We look for a crystal among 9 crystals of space group R3m whose mean nearest-neighbour distance is 1.9603 Å, to within 0.0300 Å. Each candidate is calculated separately with PBEsol, using SIESTA.

The following table gives the known mean atomic mass of the candidates.

| candidate | mean atomic mass (u) |
|---|---|
| Y2Ni3SbCl | 73 |
| Zn4HgSeS4 | 67 |
| NaYTeSe | 80 |
| ZnCuO2 | 40 |
| GaInSb2 | 107 |
| Ni4CuAgSn2 | 80 |
| NbCu3Te3Se | 93 |
| AlAuO2 | 64 |
| ScInCdO4 | 48 |

Among crystals of space group R3m, a higher mean atomic mass mostly goes with a larger mean nearest-neighbour distance, as earlier results show. We use this to choose which candidate to calculate.

The first candidate is Ni4CuAgSn2. Its mean nearest-neighbour distance comes out as 2.5459 Å.

The result is above the target. We therefore choose a candidate with a lower mean atomic mass, namely ScInCdO4 (48 u), and obtain 2.1127 Å.

The value exceeds the target. A candidate with a lower mean atomic mass is ZnCuO2 (40 u), and its result is 1.9458 Å.

The search is complete: this is the crystal we were after, found after three runs.